Selecting from crystals of space group I-42m by effective hole mass

Among 10 crystals of space group I-42m, we look for one whose effective hole mass equals 0.264 mₑ to within 0.060 mₑ. The effective hole mass is calculated with PBEsol in Quantum ESPRESSO, one candidate after another.

Earlier calculations provide the band gap for each of the candidates, and we collect these values in the table that follows.

```
candidate,band gap (eV)
ScZn2CuS4,1.576
BaCaZr2O6,3.726
InB3P4,0.528
Ga3AlN4,2.281
BaTiAl2O6,1.478
Al3GaSb4,0.781
K6ZnCdH10,3.436
Al2GaBN4,2.973
MgZn3Se4,1.527
ScTi2AgO6,1.552
```

For crystals of space group I-42m, earlier results suggest that the band gap and the effective hole mass tend to rise together: a larger band gap mostly comes with a larger effective hole mass. This helps us choose among the candidates. The first candidate is Al2GaBN4, and the calculation gives an effective hole mass of 0.600 mₑ. Since the result is too high, Ga3AlN4 comes next. Its band gap of 2.281 eV is smaller. The calculation gives 0.452 mₑ. The straight line through the two most recent results reaches the target at a band gap of about 1.402 eV. Choosing the nearest remaining crystal, BaTiAl2O6 with 1.478 eV, we find 1.129 mₑ. The rule of thumb fails for BaTiAl2O6, whose result lies further from the target, and this reminds us that the band gap is not the only influence. We carry on with the search. As the last result is too high, we pick InB3P4, whose band gap of 0.528 eV is smaller, and find 0.253 mₑ. That falls within the tolerance, so the search ends here with this crystal after four runs.